Searching among crystals of space group Aem2 for a particular band gap

Which of 9 crystals of space group Aem2 has a band gap of 0.95 eV, within 0.04 eV? I calculated the band gap with PBE in SIESTA 5.4.2, one candidate at a time. The table below lists the formation energy for every candidate, taken from earlier calculations.

| candidate | formation energy (eV/atom) |
|---|---|
| GaInP2 | −0.3147 |
| ZnAl2Se4 | −0.8318 |
| InAgS2 | −0.4247 |
| LiGaTeS | −0.7825 |
| Mo2Si3Ge | −0.3661 |
| W2Si3Ge | −0.1922 |
| AlGaIn2N4 | −0.4975 |
| Ti2Si3Ge | −0.3241 |
| ZnIn2Se4 | −0.6064 |

To pick the next candidate, I leaned on a pattern seen in earlier results for crystals of space group Aem2: where the formation energy is higher, the band gap is mostly smaller.

The first candidate is W2Si3Ge, and its band gap comes out as 0.00 eV. The value is too low, so the next candidate has a lower formation energy: AlGaIn2N4, at −0.4975 eV/atom, giving 0.93 eV. With this, the search is over: this crystal is the one I was after.